The aim is to find the biaxial strain in the (0001) plane that brings the band gap of Sn3N4 (P6_3/m) to 0.71 eV, within 0.01 eV. We answer this with r2SCAN in VASP 6.6.1. The available settings are limited to -3, -2, -1 and 0 %.

The search begins at 0 %, which gives 0.54 eV.
The result at the extreme setting lies below the target, which leaves settings on a single side. Of these, -1 % is the next to run, and it returns 0.63 eV.
A straight line through the last two runs reaches the target at about -1.9 %. The nearest available setting is -2 %, which gives 0.71 eV.
The search therefore ends after three runs, since the result falls within the tolerance.